Which pressure brings the minimum direct gap of GePbO2 (Cm) to 1.60 eV? We accept anything within 0.01 eV. To find out, we run rev-vdW-DF2 in Quantum ESPRESSO. Nothing between the listed points is computed. The available settings are 0, 0.5, 1 and 2 GPa.

At 0 GPa, the first run gives 1.73 eV.

With the extreme setting yielding an excessive value in the first run, the remaining candidates all lie on a single side. The subsequent calculation at 0.5 GPa returns 1.60 eV. This meets the target 1.60 eV within the tolerance. No more runs are needed.